**Adjusting the biaxial strain in the (001) plane until NiPdPtRu3 (Pmm2) has the required volume per atom**

I looked for the biaxial strain in the (001) plane at which the volume per atom of NiPdPtRu3 (Pmm2) hits 14.212 Å³ (tolerance 0.020 Å³), using PBE in VASP. Runs are only available at -1, 0, +1 and +2 %.

First run at 0 %, result 13.892 Å³. So far the result is too low. Because stretching a crystal usually gives it more volume, the setting moves to +2 %, which gives 14.208 Å³. Close enough to 14.212 Å³, so that ends the search after two runs.